## Tuning the in-plane stress of HfPtS4 (P2/m) by biaxial strain in the (100) plane

Question: at which biaxial strain in the (100) plane does the in-plane stress of HfPtS4 (P2/m) reach −1.48 GPa, within 0.20 GPa? Calculations with PET-MAD-S 1.6+D3(BJ) in UPET 0.3.1 answer it. The set of possible settings is fixed. It consists of -1.5, -0.75, +0.75 and +1.5 %.

First run: +1.5 %, giving 1.96 GPa. Because more stretching needs more tensile stress and the current value is too high, the next setting to try is −0.75 %. This yields −1.00 GPa. The value moved toward the target but did not reach it. A run further on, at −1.5 %, gives −2.01 GPa. No setting meets the tolerance. −1.5 % and −0.75 % are neighbouring settings. The target −1.48 GPa lies between their results, but neither result is close enough. The closer one is −0.75 %, with −1.00 GPa. A straight line between the two results reaches the target at about −1.11 %.